**Screening crystals of three elements for elastic constant C12**

Calculations with rev-vdW-DF2 in CP2K 2026.2, carried out for one candidate at a time, are used to find which of 9 crystals of three elements has an elastic constant C12 of 207.7 GPa within 2.0 GPa. Earlier calculations give the mean nearest-neighbour distance of each candidate, as listed in the following table.

```
candidate,mean nearest-neighbour distance (Å)
TaWTe4 (P-6m2),2.790
SiPbC2 (P-6m2),1.993
HfSnSe4 (P-3m1),2.725
Ba2Bi2Se5 (P-3m1),3.110
Sc4GeTe7 (P-3m1),2.904
Ge2SeS (R-3m),2.776
HfMoS4 (P-6m2),2.482
SrZrN2 (R-3m),2.377
WSeS (R3m),2.465
```

The choice of candidates rests on a trend seen in earlier results for crystals of three elements, where a larger mean nearest-neighbour distance mostly comes with a lower elastic constant C12. The search begins with SrZrN2, whose elastic constant C12 comes out as 78.0 GPa. This is too low, so a crystal with a smaller mean nearest-neighbour distance is taken next: SiPbC2, whose mean nearest-neighbour distance is 1.993 Å. It gives 208.1 GPa. This crystal is therefore the one sought, and the search ends.